Locating a crystal with a set minimum direct gap among crystals of space group P4mm that contain oxygen

Of 10 crystals of space group P4mm that contain oxygen, which reaches a minimum direct gap of 5.04 eV, within 0.08 eV? Calculations with G0W0@PBE in ABINIT answer this, one candidate at a time. Before these calculations, each structure was relaxed with PBE.

The mean atomic mass of each candidate is already known:

```
candidate  mean atomic mass (u)
TiGeO3                    33.70
SnPbO3                    74.78
KNbSO2                    39.21
MgTiO3                    24.03
BaTiO3                    46.64
SrTiO3                    36.70
TiPbSO2                   63.83
PbTiO3                    60.61
CaTiO3                    27.19
SrZrO3                    45.37
```

Within crystals of space group P4mm that contain oxygen, earlier results show mean atomic mass and minimum direct gap mostly moving in opposite directions, a higher mean atomic mass with a smaller minimum direct gap. This guides the search.

For SrTiO3, the first candidate, the minimum direct gap is 3.90 eV. The value lies below the target, so MgTiO3 is chosen for its lower mean atomic mass, 24.03 u. It yields 5.04 eV. This is within the tolerance, and the search stops at this crystal after two runs.